The aim is to find the strain along [010] under uniaxial stress at which the volume per atom of AlGa3O6 (Cm) reaches 10.501 Å³, within 0.010 Å³. This is determined with PET-OMat-S+D3(BJ) calculations in UPET 0.3.1. Runs are available at -2, -1, 0, +1 and +2 % and at no intermediate or further settings.

The first calculation is done at 0 % and gives 10.393 Å³. The result so far is too low. Since stretching a crystal usually gives it more volume, the next run used +1 %, which gave 10.447 Å³. Drawing a straight line through the last two points puts the target near +2.0 %. The run at +2 %, the nearest available setting, gives 10.499 Å³. This is sufficiently close to the target of 10.501 Å³, so the search ends after three runs.